This work finds, by PBEsol calculations with VASP, the strain along [010] under uniaxial stress for which the band gap of ScAl2GaN4 (Pm) equals 2.905 eV to within 0.007 eV. We considered exclusively the values 0, +0.75, +1.5 and +2.25 %.

At 0 %, the initial calculation yields 2.998 eV. Starting from the outermost setting produced a result that was too high. This leaves one side of the range, and +1.5 % is tried next, giving 2.909 eV. Agreement with the target of 2.905 eV is within the tolerance, which concludes the search after two runs.